Which of 12 crystals that contain tin has a minimum direct gap of 0.559 eV, within 0.040 eV? To find out, I calculated the minimum direct gap for one candidate at a time. I used LDA in FLEUR. A relaxation with rev-vdW-DF2 was done first. The calculations here use the resulting structures.

The table below shows the known mean atomic mass of each candidate.

```json
[
  {"candidate": "GeSnTeSe", "structure": "Pm", "mean atomic mass (u)": 99},
  {"candidate": "Ge2SnTe2Se", "structure": "P3m1", "mean atomic mass (u)": 100},
  {"candidate": "SnO", "structure": "Cmc2_1", "mean atomic mass (u)": 67},
  {"candidate": "PtSn2SeS5", "structure": "P3m1", "mean atomic mass (u)": 75},
  {"candidate": "ZnSnSeS", "structure": "R3m", "mean atomic mass (u)": 74},
  {"candidate": "SnS2", "structure": "P6_3mc", "mean atomic mass (u)": 61},
  {"candidate": "GeSnSe2", "structure": "P2_1/m", "mean atomic mass (u)": 87},
  {"candidate": "SrSnS3", "structure": "R3m", "mean atomic mass (u)": 61},
  {"candidate": "BaSnO2", "structure": "P4/nmm", "mean atomic mass (u)": 72},
  {"candidate": "Ge3SnSe3S", "structure": "Pm", "mean atomic mass (u)": 76},
  {"candidate": "CdSn3O4", "structure": "C2/m", "mean atomic mass (u)": 67},
  {"candidate": "PtSnS4", "structure": "P3m1", "mean atomic mass (u)": 74}
]
```

The choice of candidate follows earlier results. For crystals that contain tin, the minimum direct gap mostly falls as the mean atomic mass rises.

The first candidate is SnS2. Its minimum direct gap comes out as 1.229 eV. The last result is above the target. So I looked for a higher mean atomic mass. Ge3SnSe3S has a mean atomic mass of 76 u and gives 0.820 eV. I drew a straight line through the last two results. It meets the target at a mean atomic mass of roughly 86 u. GeSnSe2 is nearest to this, with 87 u, and gives 0.716 eV. This result is too high. So the next candidate should have a higher mean atomic mass. I chose GeSnTeSe, with a mean atomic mass of 99 u. It gives 0.528 eV. The result lies within the tolerance. This crystal is the answer, found after four runs.